Task: find the biaxial strain in the (001) plane at which the volume per atom of ZrHf2TiO8 (P-42m) reaches 10.424 Å³, within 0.030 Å³. Calculations with r2SCAN in VASP answer this. At -2.4, -1.2, 0, +1.2 and +2.4 % a run is possible, and at no other setting.

The first run, at 0 %, gives 10.710 Å³.
Because stretching a crystal usually gives it more volume, a value that is too high calls for a move toward -2.4 %. There the result is 10.413 Å³.
This lies within the tolerance. Done in two runs.